I looked for the biaxial strain in the (010) plane that brings the mean nearest-neighbour distance of ZrTi3O8 (C222) to 1.940 Å, within 0.002 Å, using rigid-ion Morse in LAMMPS. For reference, the setup only allows runs at 0, +0.8, +1.6 and +2.4 %.

The first run, at 0 %, gives 1.925 Å. The value so far is too low. Since stretching a crystal usually moves its atoms apart, the next setting to try is +1.6 %, which gave 1.956 Å. The linear estimate from the last two runs is about +0.77 %. I used the nearest available setting, +0.8 %, and got 1.940 Å. That's within the tolerance, so the search is done.